The task is to locate the biaxial strain in the (001) plane for which the volume per atom of W3Mo5N8 (Cm) equals 10.35 Å³, with a tolerance of 0.02 Å³. All runs use PBE in SIESTA 5.4.2. Calculations are available only at 0, +1, +2 and +3 %, so the question can be answered only for these settings.

At 0 %, the initial calculation yields 10.23 Å³.
As the result is too low and stretching a crystal usually gives it more volume, the search moves to +2 %. That run gives 10.50 Å³.
A linear estimate based on the last two results gives about +0.9 %. At +1 %, the nearest available setting, the value is 10.36 Å³.
Since the target of 10.35 Å³ is met within the tolerance, the search stops here.